### Searching crystals of space group Cmc2_1 for a wanted band gap

To find which of 12 crystals of space group Cmc2_1 has a band gap of 4.3 eV within 0.2 eV, we run HSE06 calculations in the unnamed code, one candidate at a time.

For reference, the following table lists the volume per atom of each candidate, taken from earlier calculations.

```
candidate  volume per atom (Å³)
Ga3AsN2                   14.37
Ge2N2O                    13.90
CdHg2Se2S                 28.10
LaTaO4                    13.69
MoP2                      14.39
Sr2MgSb2                  34.20
Cu2SiS3                   17.86
TaZn2N3                   12.70
LuTaO4                    13.09
YTaO4                     13.17
ScTaO4                    12.67
Ba2MgAs2                  32.66
```

The choice is guided by earlier results for crystals of space group Cmc2_1: those whose volume per atom is larger mostly have a band gap that is smaller.

Our first calculation, for Sr2MgSb2, yields 1.4 eV. The last result is too low, which points to a crystal with a smaller volume per atom. For Cu2SiS3, with 17.86 Å³, we get 2.5 eV. The value falls short, so we move to ScTaO4, with a smaller volume per atom of 12.67 Å³, and obtain 5.1 eV. A linear estimate through the two most recent results gives a volume per atom of about 14.27 Å³. Of the candidates still available, Ga3AsN2 lies nearest at 14.37 Å³, and its result is 2.3 eV. The last two results, joined by a straight line, suggest a volume per atom of about 13.16 Å³. The closest remaining match is YTaO4, with 13.17 Å³, giving 5.2 eV. The last result is too high, which points to a crystal with a larger volume per atom. For Ge2N2O, with 13.90 Å³, we get 4.4 eV. So this crystal is the one sought, found in six runs.